Screening of crystals with the rock-salt structure for shear modulus

Calculations with SevenNet-0 in SevenNet, made for one candidate at a time, are used to identify which of 11 crystals with the rock-salt structure has a shear modulus of 143 GPa, within 5 GPa.

Known from earlier calculations, the volume per atom of the candidates is as follows.

| candidate | volume per atom (Å³) |
|---|---|
| TaC | 11.27 |
| GaAs | 19.22 |
| ScP | 18.84 |
| ZrN | 12.29 |
| ZrP | 18.64 |
| NaCl | 23.00 |
| TiN | 9.62 |
| RbF | 23.48 |
| ScAs | 20.72 |
| ScBi | 27.64 |
| ScSb | 25.85 |

Previous results show a trend within crystals with the rock-salt structure: a larger volume per atom mostly goes with a lower shear modulus. The search uses this to choose.

As a starting point, ScBi is calculated, giving a shear modulus of 16 GPa. This is too low, so a crystal with a smaller volume per atom comes next: TaC, whose volume per atom is 11.27 Å³. It gives 128 GPa. The value is below the target. Moving to a smaller volume per atom, the search turns to TiN (9.62 Å³), which gives 144 GPa. This crystal is therefore the one sought, and the search ends.